Screening of crystals of four elements for minimum direct gap

The aim is to find, among 13 crystals of four elements, one with a minimum direct gap of 1.7 eV to within 0.1 eV. Candidates are calculated one after another using HSE06+D3(BJ)-ATM in the unnamed plane-wave code. The crystal structures were relaxed beforehand with PBE. Listed below is the mean atomic mass of each candidate, known before the search.

\begin{tabular}{lr}
\hline
candidate & mean atomic mass (u) \\
\hline
ZnCdTeSe (R3m) & 96.1 \\
Zn3CdSe2S2 (P3m1) & 66.3 \\
YAlGa2N4 (Pm) & 38.9 \\
HfPtSe2S2 (Imm2) & 99.3 \\
Ba2ScTaO6 (P4/mmm) & 59.7 \\
NaLaZr2O6 (P4/mmm) & 44.0 \\
K2LuAgCl6 (Fm-3m) & 57.4 \\
GaCuSeS (Cc) & 61.1 \\
Y2ScAlN4 (R-3m) & 38.2 \\
ZrTiN2O (Cc) & 36.6 \\
Y2ScGaN4 (R-3m) & 43.6 \\
MgZn2Cd2S5 (R3m) & 54.0 \\
AlGa4In3N8 (Pm) & 47.6 \\
\hline
\end{tabular}

Among crystals of four elements, a higher mean atomic mass has mostly gone with a smaller minimum direct gap in earlier results. The choice of candidate follows this.

The first candidate is Ba2ScTaO6, with a calculated minimum direct gap of 2.6 eV. Because the last result is too high, Zn3CdSe2S2 is chosen next for its higher mean atomic mass, 66.3 u. It yields 1.7 eV. Since its value falls within the tolerance, this crystal is the one sought.